## Searching among crystals of space group Cmc2_1 that contain phosphorus for a given formation energy

Which of 8 crystals of space group Cmc2_1 that contain phosphorus has a formation energy of -0.6423 eV/atom, to within 0.0100 eV/atom? We calculate the formation energy with PBEsol in Quantum ESPRESSO 7.5, one candidate at a time. Earlier calculations have already provided the volume per atom for all candidates. They are collected in the following table.

<table>
<tr><th>candidate</th><th>volume per atom (Å³)</th></tr>
<tr><td>BaSrHgP2</td><td>27.47</td></tr>
<tr><td>BaSrCuP2</td><td>26.01</td></tr>
<tr><td>Si2P2O</td><td>17.98</td></tr>
<tr><td>BaSrCdP2</td><td>27.60</td></tr>
<tr><td>Al3Sb2P</td><td>25.81</td></tr>
<tr><td>Al3P2N</td><td>16.32</td></tr>
<tr><td>MoP2</td><td>14.34</td></tr>
<tr><td>BaSrZnP2</td><td>25.87</td></tr>
</table>

We let earlier results for crystals of space group Cmc2_1 that contain phosphorus guide the choice. In those, a larger volume per atom mostly came with a lower formation energy.

First we calculate BaSrCdP2 and find -0.9483 eV/atom.

The value lies below the target. Moving to a smaller volume per atom, we calculate Si2P2O, whose volume per atom is 17.98 Å³, and get -0.8116 eV/atom.

This is too low, so we turn to a crystal with a smaller volume per atom: MoP2, whose volume per atom is 14.34 Å³. It gives -0.6369 eV/atom.

This crystal meets the requirement, which completes the search.